Question: at which pressure does the volume per atom of Li2S (antifluorite) reach 15.25 Å³, within 0.08 Å³? Calculations with MS2 in GPAW answer it. Settings are limited to 0, 1.5, 3 and 6 GPa.

A first run at 3 GPa yields 14.36 Å³. The current result is too low. This points to 1.5 GPa, because pressure lowers the volume per atom, and the run at 1.5 GPa gives 14.76 Å³. A straight line through the last two runs reaches the target at about -0.3 GPa. The nearest available setting, 0 GPa, gives 15.22 Å³. This is within tolerance of the target, so the search ends.